The task is to find the biaxial strain in its plane at which the minimum direct gap of MoTe2 (single layer) reaches 1.23 eV, within 0.02 eV. We answer this with PBE calculations in GPAW. The available settings are -2.4, -1.2, 0, +1.2 and +2.4 %. Calculations at any other setting cannot be requested.

At 0 %, the first calculation gives 1.08 eV. Since the result is too low and a single point says nothing about the direction, we add a run at +2.4 %, which gives 0.91 eV. Drawing a straight line through the last two results, we expect the target near −2.1 %. We run the closest available setting, −2.4 %, and get 1.29 eV. From a straight line through the last two points, the target should lie near −1.6 %. The nearest setting we can use is −1.2 %, and it gives 1.18 eV. The search ends without a setting inside the tolerance. The target of 1.23 eV falls between the results of −2.4 % and −1.2 %, two neighbouring settings, but neither lands close enough. The better of them is −1.2 %, at 1.18 eV. Linear interpolation between the two results gives about −1.7 % for the target.